What strain along [11-20] under uniaxial stress gives In2O3 (R-3c) a volume per atom of 12.87 Å³, within 0.01 Å³? PBEsol calculations in VASP 6.6.1 provide the answer. Calculations are available only at 0, +0.75, +1.5 and +2.25 %.

Starting at +0.75 %, the value is 12.82 Å³.

So far the result is too low, and stretching a crystal usually gives it more volume. The search therefore continues with +2.25 %, giving 12.87 Å³.

That lies close enough to the target of 12.87 Å³, and the search stops here.